For Ba2ZrTiO6 (P4/mmm), the aim is to find the biaxial strain in the (001) plane at which the band gap comes to 2.05 eV within 0.01 eV. Calculations with PW91, carried out in VASP 6.6.1, settle the matter. Before these calculations were made, the structures had been relaxed with a different method, PBE. The search is confined to the settings -1, 0, +1 and +2 %, since these are the only ones at which a run can be made.

Starting at 0 %, one obtains 2.16 eV. The value is above the target, and a single run leaves open which way to go. A further run is therefore made at +1 %, with the result 2.12 eV.

Taking the last two results as lying on a straight line gives an estimate of about +2.8 % for the target. The closest setting available is +2 %, where the calculation gives 2.05 eV. The value is within the tolerance, so the search stops at this point.